**ZnSiO3 (C2/m): setting the density by means of the biaxial strain in the (010) plane**

Which biaxial strain in the (010) plane brings the density of ZnSiO3 (C2/m) to 4.759 g/cm³, within 0.008 g/cm³, was established by successive PBE calculations with GPAW 26.7.0. Only the settings -2.4, -1.6, -0.8 and 0 % can be examined, as the runs are restricted to these values.

The value obtained at -2.4 %, the starting point, is 4.928 g/cm³.

It is known that stretching a crystal usually lowers its density. As the result so far was too high, the search continued with -0.8 %, yielding 4.817 g/cm³.

From the last two runs, a linear estimate puts the target at roughly +0.04 %. The closest setting that can be used is 0 %, where the value is 4.761 g/cm³.

That result falls within the tolerance, which brought the search to an end.